# The bulk modulus of crystals of space group R-3 and the search for a given value

Using SevenNet-l3i5 in SevenNet 0.13.0, I calculated the bulk modulus for one candidate at a time, to find which of 15 crystals of space group R-3 reaches 139 GPa within 5 GPa. The following table gives the formation energy of the candidates, taken from earlier calculations.

```
candidate      formation energy (eV/atom)
Zr3Hf3AlPb                          -0.18
ZnIn2SiO6                           -1.75
Al3GaS6                             -0.90
Al3InO6                             -2.54
Li8GeO6                             -1.86
Li2NbSbO6                           -2.06
TaNbAg2O6                           -1.87
Na2Ca6BiSbO12                       -2.26
ZnIn2GeO6                           -1.48
CaSnBi2O6                           -1.72
Al3GaSe6                            -0.68
Al3GaO6                             -2.65
Lu6AlGaO12                          -3.38
InSbF6                              -2.30
Na2TaNbO6                           -2.53
```

For crystals of space group R-3, earlier results indicate that the bulk modulus is mostly lower where the formation energy is higher. The choice of candidates followed this.

The first candidate was Lu6AlGaO12, for which the bulk modulus came out as 164 GPa. Since this exceeds the target, I turned to a crystal with a higher formation energy, namely Al3GaO6 (-2.65 eV/atom), and obtained 177 GPa. The value for Al3GaO6 departed from the target rather than approaching it. The formation energy therefore cannot be all that matters, but the search continued. As the value was too high, I moved to Li2NbSbO6, whose formation energy of -2.06 eV/atom is higher. It gave 143 GPa. The search can stop here, as this crystal matches the target value, 139 GPa.